We looked for a crystal among 10 crystals that contain nitrogen whose maximum zone-centre phonon frequency without LO shift is 658 cm⁻¹, within 20 cm⁻¹, calculating one candidate at a time using CHGNet 0.3.0 in the chgnet package. Below, each candidate is listed with its mean nearest-neighbour distance as found in earlier calculations.

```
candidate,mean nearest-neighbour distance (Å)
In2PN (P3m1),2.29
LiZnN (half-Heusler),2.13
ZrN (rock salt),2.31
Sc3AlN4 (Cmmm),2.17
MnNF (Pmn2_1),1.93
Ta3VN4O4 (Cm),1.90
BN (zinc blende),1.57
TaN (WC type),2.24
NaCNO (R3m),1.52
TaNO (P2_1/c),2.03
```

Within crystals that contain nitrogen, the mean nearest-neighbour distance and the maximum zone-centre phonon frequency without LO shift have mostly moved in opposite directions in earlier results: a larger mean nearest-neighbour distance, a lower maximum zone-centre phonon frequency without LO shift. That helps decide where to look.

1. A first calculation for Ta3VN4O4 yields a maximum zone-centre phonon frequency without LO shift of 959 cm⁻¹.
2. The result lies above the target. We therefore moved to a larger mean nearest-neighbour distance and tried TaNO (2.03 Å), which gives 690 cm⁻¹.
3. A straight-line estimate through the last two results lands at a mean nearest-neighbour distance of about 2.05 Å. Since LiZnN, at 2.13 Å, is closest among the rest, it was run next and gave 357 cm⁻¹.

No match found. The guiding rule and the data gathered point to a mean nearest-neighbour distance from 2.03 Å to 2.13 Å, and none of the remaining candidates has one in that interval. Closest so far: TaNO, with 690 cm⁻¹.